# The lattice parameter a of crystals of space group I-42m that contain selenium and the search for a specified value

The question addressed is which of 12 crystals of space group I-42m that contain selenium reaches a lattice parameter a of 5.878 Å, within 0.020 Å. The lattice parameter a is obtained candidate by candidate from PBEsol calculations in Quantum ESPRESSO. The following table gives the known mean atomic mass for every candidate.

\begin{tabular}{lr}
\hline
candidate & mean atomic mass (u) \\
\hline
Cu2HgSiSe4 & 83.96 \\
CoCu2SnSe4 & 77.58 \\
Cu3AsSe4 & 72.68 \\
AlCd2AgSe4 & 84.44 \\
MgCu2GeSe4 & 67.49 \\
Au2HgSnSe4 & 128.64 \\
CaCu2SnSe4 & 75.22 \\
CdAg2SnSe4 & 95.34 \\
AgAu2PSe4 & 106.08 \\
MgAg2GeSe4 & 78.57 \\
MgAu2GeSe4 & 100.84 \\
TiCoCu2Se4 & 68.72 \\
\hline
\end{tabular}

For crystals of space group I-42m that contain selenium, earlier results indicate that the lattice parameter a is mostly larger where the mean atomic mass is higher. This trend is used to choose the next candidate.

1. Au2HgSnSe4 is calculated first. Its lattice parameter a is 6.054 Å.
2. This is too high, so a crystal with a lower mean atomic mass is taken next. The choice is AgAu2PSe4, with a mean atomic mass of 106.08 u, and it gives 5.872 Å.

This result matches the target within the tolerance, so the crystal is the one being looked for. The search required two runs.